We searched among 11 crystals of space group P3m1 for one with a minimum direct gap of 3.781 eV, within 0.200 eV, calculating the minimum direct gap with M06-2X in VASP for one candidate at a time. The structures entering the calculations were taken from an earlier relaxation with r2SCAN. The table below gives the known mean atomic mass for every candidate.

| candidate | mean atomic mass (u) |
|---|---|
| AlB2N3 | 15.1 |
| Cd3Se2S | 87.9 |
| Al5GaAs6 | 54.5 |
| Zn3Se2S | 64.4 |
| Al5GaSb6 | 77.9 |
| AlGaBP3 | 33.4 |
| Al5GaN6 | 24.1 |
| AlGaInP3 | 50.7 |
| AlGaTlP3 | 65.7 |
| Al5GaP6 | 32.5 |
| Hg3Se2S | 132.0 |

The choice of candidates was guided by earlier results for crystals of space group P3m1, in which a higher mean atomic mass mostly goes together with a smaller minimum direct gap.

We began with AlGaBP3, for which the calculation yields 4.107 eV.

The value exceeds the target, and we therefore selected AlGaInP3, whose mean atomic mass of 50.7 u is higher. Its calculation gives 4.608 eV.

Contrary to the rule of thumb, the result for AlGaInP3 moved away from the target, indicating that the mean atomic mass is not the sole factor, and the search continued with the remaining candidates. As the value lies above the target, the search continued with AlGaTlP3, which has a higher mean atomic mass of 65.7 u and gives 3.715 eV.

With agreement within the tolerance, this crystal is the one sought, found after three runs.